The task is to find, among 16 crystals of space group R-3m, a crystal whose formation energy is -1.742 eV/atom to within 0.100 eV/atom. Candidates are computed one by one with PBEsol in VASP. The mean atomic mass is already known for every candidate and is listed below.

| candidate | mean atomic mass (u) |
|---|---|
| Co3Ir2Si10 | 56 |
| HgPbSe2 | 141 |
| AgW | 146 |
| Cu2PSe | 59 |
| GdYAs2 | 99 |
| Cs3RbI3Cl | 113 |
| Li4Cr3NiO8 | 23 |
| Cu5Ru | 70 |
| Nb2CoNiSi2 | 60 |
| Cs2HgS2O6 | 57 |
| Nb4WC5 | 62 |
| CoPdSi4 | 46 |
| Li4TaCo3O8 | 32 |
| ScGaSb2 | 90 |
| ScZr2B6 | 32 |
| BaMgC2O6 | 28 |

The choice is guided by what earlier results show for crystals of space group R-3m, namely that a higher mean atomic mass mostly comes with a higher formation energy. For the first candidate, Co3Ir2Si10, the calculation gives -0.557 eV/atom. That is too high, so next we take a crystal with a lower mean atomic mass: BaMgC2O6, whose mean atomic mass is 28 u. It gives -2.253 eV/atom. That is too low, so next we take a crystal with a higher mean atomic mass: CoPdSi4, whose mean atomic mass is 46 u. It gives -0.452 eV/atom. To bring the value down, we pick Li4TaCo3O8, whose mean atomic mass of 32 u is lower. This yields -1.776 eV/atom. This result is within the tolerance of the target value, so the search stops, having needed four runs.